The question is at which share of Sc replaced by Al the volume per atom of Sc3InN4 (Pmmm) reaches 11.2 Å³, within 0.1 Å³. We answer it with LDA calculations in the unnamed code. Any run has to use one of 0, 33.3, 66.7 and 100 %. Settings in between are not available.

Run one, at 33.3 %: 10.6 Å³.

Too low, and with a single point the direction is unclear. A second run at 0 % gives 11.2 Å³. The result matches 11.2 Å³ within the tolerance, which ends the search after two runs.